I looked for an elastic constant C33 of 364 GPa, within 10 GPa, among 11 crystals of space group P3m1. Each candidate was calculated in turn, using r2SCAN in the unnamed code.

Here is the volume per atom of each candidate from earlier calculations.

\begin{tabular}{lr}
\hline
candidate & volume per atom (Å³) \\
\hline
GaAlAs2 & 22.83 \\
Mg3Te2Se & 31.16 \\
TiCu & 14.66 \\
Rb2KTaNb2O9 & 13.32 \\
ZrCuN2 & 11.94 \\
Al5GaP3N3 & 14.96 \\
Al3Ga3SbAs5 & 23.78 \\
GaAlP2 & 20.43 \\
GaAlN2 & 10.90 \\
VMoC & 11.62 \\
Cu2RhIr & 12.98 \\
\hline
\end{tabular}

Earlier results help here. For crystals of space group P3m1, those with a larger volume per atom mostly show a lower elastic constant C33. So the volume per atom guides the search.

The first candidate was GaAlN2. Its elastic constant C33 came out at 405 GPa. That is too high, so I picked a crystal with a larger volume per atom: Cu2RhIr, at 12.98 Å³. It gave 362 GPa. That matches 364 GPa within the tolerance. This is the one. It took two runs.